# A search by Young's modulus among crystals that contain zinc

The task is to find, among 12 crystals that contain zinc, one with a Young's modulus of 61.0 GPa, within 1.0 GPa. Candidates are calculated one by one with Stillinger-Weber in LAMMPS. From earlier calculations, the mean nearest-neighbour distance is known for every candidate. It is listed below.

```
candidate,structure,mean nearest-neighbour distance (Å)
ZnCd3Se4,Pm,2.5400
Zn2Cd2Te3Se,Fmm2,2.5906
Zn5HgTe5Se,P3m1,2.6079
Zn6TeSe5,P3m1,2.4685
Zn2Cd4Te3Se3,Cm,2.5766
Zn3CdSeS3,Cm,2.3904
ZnCd4Se3S2,Imm2,2.4990
Zn3CdTe2SeS,Amm2,2.4968
ZnCd3HgSe5,Cm,2.5578
Zn5Te3Se2,Cm,2.5182
ZnCd3Te4,Pm,2.7252
Zn2Cd2SeS3,Pm,2.4199
```

In crystals that contain zinc, the Young's modulus is mostly lower where the mean nearest-neighbour distance is larger. Earlier results show this, and we use it to choose.

Start with Zn6TeSe5. Result: 81.5 GPa.

The result is above the target. So the next pick is Zn5HgTe5Se, with a larger mean nearest-neighbour distance of 2.6079 Å. It gives 53.6 GPa.

The last two results define a straight line. It meets the target near a mean nearest-neighbour distance of 2.5709 Å. Closest left: Zn2Cd4Te3Se3, at 2.5766 Å, giving 68.8 GPa.

From the last two results, a straight line gives a mean nearest-neighbour distance of about 2.5927 Å. The candidate Zn2Cd2Te3Se, at 2.5906 Å, is nearest. It gives 61.2 GPa.

The result is within the tolerance. The search ends with this crystal.